**Selecting from crystals with the Heusler structure a crystal of given density**

Which of 12 crystals with the Heusler structure has a density of 7.68 g/cm³, within 0.30 g/cm³? Calculations with LDA in SIESTA answer this, one candidate at a time. What is known in advance is the mean atomic mass of each candidate, set out below.

| candidate | mean atomic mass (u) |
|---|---|
| Mn2AuPd | 103 |
| ScAlAu2 | 116 |
| Cu2AgSn | 88 |
| Al2CoPt | 77 |
| TiFe2Sn | 70 |
| LiAg2Sn | 85 |
| AlRu2Mo | 81 |
| LiPt2Sn | 129 |
| LiSc2Ru | 49 |
| Mn2MoSi | 58 |
| Ta2WMo | 160 |
| LiPd2Ge | 73 |

The candidates are chosen with a rule drawn from earlier results for crystals with the Heusler structure, in which those with a higher mean atomic mass have mostly shown a higher density. For the first candidate, LiPt2Sn, the density is found to be 14.05 g/cm³. To bring the result down, a crystal with a lower mean atomic mass is chosen, namely Mn2MoSi at 58 u, and it yields 8.40 g/cm³. On a linear estimate from the last two results, the target corresponds to a mean atomic mass of roughly 49 u. The closest remaining candidate is LiSc2Ru, at 49 u, which yields 5.06 g/cm³. Taken together, the results so far and the rule that guided the search place the wanted crystal at a mean atomic mass between 49 u and 58 u. None of the candidates not yet computed falls within that interval, so the search ends here without a match. The closest result was that of Mn2MoSi, at 8.40 g/cm³.